One candidate at a time, the mean nearest-neighbour distance of 10 crystals of space group R3m is calculated with PBEsol in VASP 6.6.1 until one comes to 2.429 Å within 0.020 Å.

The mean atomic mass of each candidate is already known and is listed below.

```
candidate   mean atomic mass (u)
ZnSnTeC                       81
MgZrNi2Sb2                    79
Sr2SeSO2                      53
ZrHf2Ti2N5                    61
Mg4CdS5                       37
MgCd3Se2S2                    73
YZnFeO4                       39
VMoC                          53
Al2Cu4Pt                      72
In5Sb4P                      109
```

Earlier results for crystals of space group R3m show that those with a higher mean atomic mass mostly have a larger mean nearest-neighbour distance, which guides the choice.

First comes YZnFeO4. Its mean nearest-neighbour distance is 1.969 Å. The result falls short, so a higher mean atomic mass is tried: MgCd3Se2S2, at 73 u, gives 2.547 Å. Drawing a straight line through the last two points gives a mean atomic mass of roughly 66 u. Nearest among the rest is ZrHf2Ti2N5 (61 u), yielding 2.184 Å. A linear estimate from the last two results places the target near a mean atomic mass of 69 u. The closest remaining candidate is Al2Cu4Pt, at 72 u, which gives 2.536 Å. Search closed without a match. On the results so far and the rule guiding the search, the wanted crystal should have a mean atomic mass between 61 u and 72 u, but none of the untried candidates falls within that range. The nearest result was that of Al2Cu4Pt, at 2.536 Å.